Which of 10 crystals that contain rhodium has an elastic constant C33 of 189.4 GPa, within 9.0 GPa? The elastic constant C33 is calculated for one candidate at a time, with SevenNet-0 in SevenNet. The table lists the candidates with their formation energy. The values come from earlier calculations.

```
candidate,formation energy (eV/atom)
NiCuRh (P3m1),0.049
RhIr2Mo (P3m1),-0.141
Fe2Rh2N (P4/mmm),-0.043
Co2RhMo (P3m1),0.056
TiNbAl5Cu2Rh5 (P4mm),-0.759
ThAlRh (P-62m),-0.944
AlCoRh2 (P-3m1),-0.272
TaRhRu2 (P4/mmm),-0.334
TiCo3Rh3W (P-4m2),-0.312
NbCo3Rh3W (P-4m2),-0.214
```

The search was guided by earlier results for crystals that contain rhodium. In these, the elastic constant C33 is mostly higher where the formation energy is higher.

The search begins with Co2RhMo, which gives 279.0 GPa.

This exceeds the target. NbCo3Rh3W is chosen next, since its formation energy of -0.214 eV/atom is lower. The result is 290.0 GPa.

For NbCo3Rh3W, the value went the wrong way. So the formation energy alone does not decide the result. The search goes on. Since the value is too high, we choose TaRhRu2, whose formation energy is lower at -0.334 eV/atom. The result is 324.8 GPa.

The value for TaRhRu2 moved away from the target, against expectation. The formation energy is therefore not the whole story. The search goes on. To bring the value down I chose TiNbAl5Cu2Rh5, with a lower formation energy (-0.759 eV/atom). It gives 183.3 GPa.

The crystal meets the condition. The search took four runs.